Let's find, for HfNCl (R-3m), the biaxial strain in the (0001) plane at which the minimum direct gap is 2.41 eV, allowing 0.01 eV either way. The calculations are done with PBE+D3(BJ) in the unnamed plane-wave code. Our options for the calculation are 0, +0.8, +1.6 and +2.4 %. Any answer has to be one of these.

Starting with 0 %, the result is 2.54 eV. Look at where we started: an end of the range, and the value was already too high. Only one direction is left, so we go to +0.8 %, which gives 2.47 eV. Put a straight line through the last two results and it crosses the target around +1.49 %. The closest setting on offer is +1.6 %, which gives 2.40 eV. So we are within the tolerance of the target and can stop here.